For Al3Ga2InN6 (Cm), the question is which biaxial strain in the (010) plane yields a minimum direct gap of 1.760 eV within 0.040 eV. Calculations with PBE, carried out in Quantum ESPRESSO, provide the answer. It should be kept in mind that the calculations were restricted to -2.4, -1.2, 0, +1.2 and +2.4 %.

A first calculation at 0 % gives a value of 1.961 eV. As the result is too high and the direction of change is not yet known, a second calculation at −1.2 % follows, giving 2.149 eV.

A straight line through the last two runs reaches the target at about +1.3 %. The nearest available setting is +1.2 %, which gives 1.763 eV. With the result now inside the tolerance, the search ends. It required three runs in all.